We search 15 films with (001) faces that contain carbon for one with a surface energy of 2.1 J/m², within 0.1 J/m². Each candidate is calculated in turn with PBEsol in the unnamed plane-wave code. The mean nearest-neighbour distance of each candidate is known from previous calculations and is given in the table.

```
candidate     crystal structure    film  mean nearest-neighbour distance (Å)
Ta4NbC4(001)               I4/m   6.7 Å                                2.127
Ag2CO3(001)              P2_1/m  14.8 Å                                1.568
Hf2TiC3(001)             I4/mmm  13.5 Å                                2.179
LaC2(001)                I4/mmm  19.6 Å                                1.717
PaC2(001)                I4/mmm  12.2 Å                                1.678
HfTa2C3(001)             I4/mmm   6.7 Å                                2.177
CaC2(001)                I4/mmm  12.7 Å                                1.677
Ta2NbC3(001)               Immm   4.7 Å                                2.166
WMoC(001)              P2_12_12   6.0 Å                                2.065
W2C(001)                   Pbcn   5.2 Å                                2.050
Ti2CN(001)                 Pmmn  12.0 Å                                2.075
TiC(001)              rock salt   8.6 Å                                2.104
Si2C(001)                 Fd-3m  10.1 Å                                2.001
Ta2VC3(001)                Immm   9.2 Å                                2.108
Hf3CN2(001)                Immm  19.3 Å                                2.227
```

In earlier results for films with (001) faces that contain carbon, a larger mean nearest-neighbour distance usually came with a higher surface energy. The search makes use of this.

1. The first candidate is Hf3CN2(001), and its surface energy comes out as 2.8 J/m².
2. The result is above the target. Next is TiC(001), with a smaller mean nearest-neighbour distance of 2.104 Å, which gives 1.9 J/m².
3. From the last two results, a linear estimate suggests a mean nearest-neighbour distance of about 2.131 Å. We take Ta4NbC4(001), the nearest remaining crystal at 2.127 Å, and get 2.1 J/m².

The search ends here, since this crystal is the one sought.